The aim is to find the share of W replaced by Mo at which the band gap of WO3 (ReO3 type) equals 0.65 eV to within 0.04 eV. Calculations were performed with r2SCAN in the unnamed plane-wave code. Within this data set, the setting takes the values 0, 33.3, 66.7 and 100 % only.

At 0 %, the first calculation yields 0.94 eV. A value that is too high at the very end of the range leaves only the settings on one side to be tried, and the search accordingly moved to 66.7 %, where the result was 0.39 eV. The last two results, connected by a straight line, meet the target at about 35 %. At 33.3 %, the closest available setting, the result is 0.63 eV. This is within the tolerance, and the search ends after three runs.